## Finding the biaxial strain in the (11-20) plane that sets the mean nearest-neighbour distance of Si3N4 (P31c)

At which biaxial strain in the (11-20) plane does the mean nearest-neighbour distance of Si3N4 (P31c) reach 1.728 Å, within 0.001 Å? We answer this with PBEsol calculations in the unnamed plane-wave code. Calculations exist for -1, -0.5, 0, +0.5 and +1 % and for no other settings.

Starting at -1 % yields 1.724 Å. The value so far is too low. Since stretching a crystal usually moves its atoms apart, the next setting is 0 %. It gives 1.732 Å. A linear estimate from the last two runs points to about -0.50 %. We run the nearest setting, -0.5 %, and get 1.728 Å. The value is close enough. The search ends after three runs.